# Looking among crystals of space group Imm2 that contain oxygen for one with a given bulk modulus

Among 13 crystals of space group Imm2 that contain oxygen, which one reaches a bulk modulus of 132.5 GPa, within 7.0 GPa? Candidates are calculated one by one with SevenNet-0 in SevenNet. From earlier calculations, the volume per atom of each candidate is already known:

| candidate | volume per atom (Å³) |
|---|---|
| Si3SnO8 | 9.13 |
| NaLaSn2O6 | 13.32 |
| Mg2Zn3O5 | 12.38 |
| MgSiO3 | 8.78 |
| HfTiSiGeO8 | 10.26 |
| Mg4Cd3O7 | 14.18 |
| Sr2Ca2As2O | 25.64 |
| ZrHfSiGeO8 | 10.88 |
| Sr2Ca2Bi2O | 30.16 |
| Sr2Ca2Sb2O | 28.57 |
| Mg2Zn2SiGeO8 | 10.22 |
| MgAl2Ga2CdO8 | 10.83 |
| BaRu2SnO6 | 13.27 |

The choice is guided by a trend seen in earlier results for crystals of space group Imm2 that contain oxygen: a larger volume per atom mostly goes with a lower bulk modulus. I began with Si3SnO8 and got a bulk modulus of 230.9 GPa. That is too high, so a crystal with a larger volume per atom comes next: Sr2Ca2As2O, whose volume per atom is 25.64 Å³. It gives 42.5 GPa. Too low. Moving to a smaller volume per atom, the next candidate is Mg4Cd3O7 at 14.18 Å³, giving 103.5 GPa. With the last result too low, ZrHfSiGeO8 follows (volume per atom 10.88 Å³, which is smaller), and it gives 219.3 GPa. The last two results, joined by a straight line, reach the target at a volume per atom of about 13.35 Å³. So next is NaLaSn2O6, with 13.32 Å³, giving 134.1 GPa. With that, the search is over, since this crystal meets the target within tolerance.